Calculations with r2SCAN, run in VASP 6.6.1, were set up to find the pressure at which the volume per atom of Mg3Zn3Cd2O8 (Cm) reached 12.51 Å³, give or take 0.05 Å³. Only a fixed set of settings was available for the simulations: 0, 3, 6 and 12 GPa.

The search began at 12 GPa, which gave 11.91 Å³. The value so far was too low. Since pressure lowers the volume per atom, the next run used 6 GPa, which gave 12.36 Å³. A linear estimate from the last two runs put the target near 4.0 GPa, so the run was made at 3 GPa, the closest setting available. It gave 12.62 Å³. In the end the target of 12.51 Å³ was bracketed but not met. The results for the neighbouring settings 3 GPa and 6 GPa both fell outside the tolerance, with 3 GPa nearer at 12.62 Å³. Joining them with a straight line gave an estimate of about 4.3 GPa for the point where the target would be reached.